Finding the right pressure for a chosen lattice parameter a in ZrHf (WC type)

At which pressure does the lattice parameter a of ZrHf (WC type) reach 3.1686 Å, within 0.0020 Å? Calculations with PBE in Quantum ESPRESSO can answer this. Runs were possible at a fixed set of settings only. These were 0, 1.5, 3 and 4.5 GPa.

At 1.5 GPa, the calculation gives 3.2008 Å. The search tries 3 GPa next and gets 3.1849 Å. The reason for this choice is simple. The value was too high, and pressure usually shortens the lattice parameters. Fitting a straight line to the last two runs gives about 4.5 GPa. So the next run is at 4.5 GPa. It gives 3.1696 Å. That meets the target of 3.1686 Å, so the search is over.